### Searching crystals of space group P4_2/mnm for a target volume per atom

Using PBE in VASP, I calculate the volume per atom of 10 crystals of space group P4_2/mnm one at a time until one gives 12.6 Å³ within 0.2 Å³.

The mean atomic mass of each candidate is already known and is listed below.

```
candidate  mean atomic mass (u)
HfFe4Si2                   65.4
Ta2NiO6                    57.4
Al2GaNi                    45.6
PrFe4As2                   73.4
GeO2                       34.9
DyMn4P2                    63.5
Nb4Mn5Mo6                  81.5
YCo4Sb2                    81.2
BeO                        12.5
Li3CuO3                    18.9
```

My choice was guided by earlier results for crystals of space group P4_2/mnm. In these, a higher mean atomic mass mostly comes with a larger volume per atom.

Starting with BeO, I obtain a volume per atom of 7.3 Å³. The last result falls short, so I turn to Ta2NiO6, whose mean atomic mass of 57.4 u is higher. This gives 11.6 Å³. A linear estimate gives a mean atomic mass of about 67.8 u. The nearest remaining candidate is HfFe4Si2 with 65.4 u, and its result is 12.5 Å³. So this crystal is the one I was looking for, found after three runs.